Calculations with PBE in CP2K are used to find at which biaxial strain in the (0001) plane the strain normal to the plane of AlIn3O6 (R3) comes to −1.3 %, within 0.1 %. Calculations can be done at -1.6, -0.8, +0.8 and +1.6 % only.

The first run, at +0.8 %, gives −0.7 %. The current result is too high. It is known that a crystal that is stretched in a plane usually gets thinner across it. This points to +1.6 %, which gives −1.3 %. This value is within the tolerance of the target. The search took two runs in total.